### Screening crystals that contain carbon for a set density

This search runs through 16 crystals that contain carbon, one PET-OMAD-S calculation in UPET at a time, until a density of 11.888 g/cm³, within 0.400 g/cm³, turns up.

The search can draw on the mean atomic mass, known for all candidates and listed below.

| candidate | mean atomic mass (u) |
|---|---|
| SiSn2C (R3m) | 69 |
| HfMo5CN5 (P3m1) | 62 |
| AlW3C2 (P6_3/mmc) | 100 |
| MgGaP2C2 (Pmm2) | 30 |
| ScTaC2 (P4/mmm) | 62 |
| Zr4P4C (I4/mmm) | 56 |
| AuC6 (P6/mmm) | 38 |
| Zr4SiC (Imma) | 67 |
| VWC (I-4m2) | 82 |
| ZrMoC2 (P-6m2) | 53 |
| HfTaC2 (Cm) | 96 |
| Zr6C5 (C2/m) | 55 |
| Si6GeC (R3) | 32 |
| Si4SnC5 (I-4m2) | 29 |
| Zr2VC3 (P-3m1) | 45 |
| TaNbC (P3m1) | 95 |

In earlier results for crystals that contain carbon, candidates whose mean atomic mass is higher mostly have a density that is higher. This guides which one the search tries.

The first candidate is Zr4SiC, and its density comes out at 5.724 g/cm³.

The result falls short. The next candidate, AlW3C2, has a higher mean atomic mass of 100 u and yields 13.697 g/cm³.

A linear estimate from the last two results points to a mean atomic mass near 93 u. The closest candidate left is TaNbC, at 95 u, which yields 11.540 g/cm³.

This is the crystal the search is after, found after three runs.